For 13 sheets that contain antimony, the electron affinity is calculated successively with r2SCAN+D3(BJ) in the unnamed plane-wave code until one is found with a value of 3.874 eV, within 0.040 eV.

The band gaps of the candidates are known from previous calculations and are given below.

```
candidate,form,band gap (eV)
Bi4Sb2Te9,2 layers,0.77
Bi5SbTe9,single layer,1.13
SiSbTe3,single layer,1.34
BiSbTeSe2,"parallel, Se over Te",0.93
BiSbS2I2,2 layers,1.96
Bi2Sb4Te9,single layer,0.99
SbSe2,single layer,1.36
Sb4Se3S3,3 layers,0.49
Sb2Te3,single layer,0.95
BiSb5Te9,2 layers,0.67
InSbS,4 layers,1.44
GeSbTe3,2 layers,0.69
SbS2,4 layers,1.20
```

For sheets that contain antimony, the electron affinity has been found in most cases to decrease as the band gap increases, which informs the selection of the next candidate. The first calculation concerns Sb4Se3S3 and yields an electron affinity of 4.917 eV. This result is too high, so a crystal with a larger band gap is taken next: InSbS, whose band gap is 1.44 eV. It gives 3.848 eV. With this value the search is complete, as this crystal meets the requirement.